The lattice parameter c of Cs2O (R-3m) depends on the pressure. Which pressure gives 18.33 Å, within 0.08 Å? PBEsol calculations in VASP 6.6.1 are used to find out. Runs are available only at 0, 1.5, 3 and 4.5 GPa.

Starting at 0 GPa gives 20.64 Å. The value is too high, and pressure usually shortens the lattice parameters. So 3 GPa comes next. It gives 18.53 Å.

Right direction, but not far enough. So the next run is at 4.5 GPa. Result: 18.32 Å. That is close enough to 18.33 Å. Search done after three runs.

For reference, the table repeats all runs in the order they were carried out.

| pressure (GPa) | c (Å) |
|---|---|
| 0 | 20.64 |
| 3 | 18.53 |
| 4.5 | 18.32 |